Which of these 12 crystals of space group P-6 that contain carbon has a maximum zone-centre phonon frequency without LO shift of 734 cm⁻¹, within 20 cm⁻¹? We calculate the maximum zone-centre phonon frequency without LO shift for one candidate at a time, using PET-OMat-S in UPET. Earlier calculations give us the mean nearest-neighbour distance of every candidate, listed here:

```
candidate,mean nearest-neighbour distance (Å)
TaNb2Cr3C6,1.9823
Ca2Hg2CS,2.7856
Ta2NbC3,2.1474
Ca2Hg2SeC,2.8143
NbVC2,2.0632
Ca2Hg2TeC,2.7784
TaRuCN,2.0520
TaNbCN,2.1130
NbAlC2,2.0943
TaVCN,2.0355
TaWCN,2.0813
Ta2VC3,2.1162
```

For crystals of space group P-6 that contain carbon, a larger mean nearest-neighbour distance mostly goes with a lower maximum zone-centre phonon frequency without LO shift, as earlier results show. That helps us decide which candidate to try.

Our first candidate, Ca2Hg2TeC, gives 273 cm⁻¹. Too low. So we look for a smaller mean nearest-neighbour distance and choose TaVCN, at 2.0355 Å. Its result is 787 cm⁻¹. A straight line through the last two results puts the target at a mean nearest-neighbour distance of about 2.1121 Å. Of the crystals left, TaNbCN comes nearest, with 2.1130 Å, and it gives 773 cm⁻¹. To bring the value down, we go to a crystal with a larger mean nearest-neighbour distance: Ta2NbC3, at 2.1474 Å. This gives 747 cm⁻¹. This crystal matches the target of 734 cm⁻¹, so we are done after four runs.